Volume per atom of MgSiO3 (C2/m) as a function of biaxial strain in the (001) plane

For MgSiO3 (C2/m), the biaxial strain in the (001) plane is sought at which the volume per atom equals 9.40 Å³ to within 0.01 Å³. Each run uses rigid-ion Morse in LAMMPS. Calculations are available only at -1, 0, +1 and +2 %.

A first calculation at 0 % gives 9.50 Å³. It is known that stretching a crystal usually gives it more volume. With the value so far too high, the search moves to -1 %, which yields 9.40 Å³. With this result inside the tolerance, the search is complete after two runs.